### Finding the pressure that gives Ga4Bi2SbP (I-42m) a chosen density

The task here is to find the pressure that brings the density of Ga4Bi2SbP (I-42m) to 6.50 g/cm³, with a tolerance of 0.01 g/cm³. The answer comes from calculations with PBEsol using VASP. Calculations are available only at the following settings: 0, 0.5, 1, 1.5 and 2 GPa.

We start at 1 GPa and obtain 6.52 g/cm³.

The value so far is too high. Since pressure raises the density, the next setting should lie on the side this indicates, so we try 0 GPa. It gives 6.40 g/cm³.

Since the target falls between the values at 0 GPa and 1 GPa, we try 0.5 GPa, which lies between them, and obtain 6.46 g/cm³.

The results for 0.5 GPa and 1 GPa enclose the target of 6.50 g/cm³. These two settings are neighbours, so there is nothing in between to try, and neither result lies within the tolerance. The closest result is the one for 1 GPa, namely 6.52 g/cm³. On a straight line between the two, the target corresponds to roughly 0.83 GPa.